Selecting from crystals of three elements by maximum zone-centre phonon frequency without LO shift

This section describes a search among 15 crystals of three elements for a maximum zone-centre phonon frequency without LO shift of 676 cm⁻¹, within a tolerance of 20 cm⁻¹. Each candidate was calculated in turn with LDA as implemented in the unnamed plane-wave code. For each candidate, the bulk modulus is already known from earlier calculations, as listed below.

```
candidate     structure  bulk modulus (GPa)
ZnHg2Te3           Imm2                49.6
NiAuSn8            C222                70.2
TaNbN2             Imm2               367.8
NiPdSi2          P2_1/m               188.3
Nb2MoN3            Cmcm               370.0
HfTa2C3            Immm               327.6
FeRuS4             P2/m               186.0
BaSeS                Cc                42.2
YPdSn      half-Heusler               100.0
ZnCdO2             P3m1               130.3
NiCu2Hg          P4/mmm               177.9
AlOs2Mo         Heusler               310.9
TaGeC2           P6_3mc               188.3
TiTaSi2            Cmmm               170.1
Al2CoCu            Cmmm               145.2
```

For crystals of three elements, earlier results indicate that the maximum zone-centre phonon frequency without LO shift is mostly higher where the bulk modulus is higher. The choice of candidates follows this trend.

We started with TaGeC2, which gives 653 cm⁻¹. The value lies below the target. A crystal with a higher bulk modulus is therefore next: AlOs2Mo, whose bulk modulus is 310.9 GPa. It gives 320 cm⁻¹. The rule of thumb fails for AlOs2Mo, whose result lies further from the target. The bulk modulus alone does not determine the outcome, so we proceed with further candidates. Since the result is too low, we moved to a higher bulk modulus and calculated Nb2MoN3 (370.0 GPa), obtaining 670 cm⁻¹. The search is complete: this is the crystal being looked for.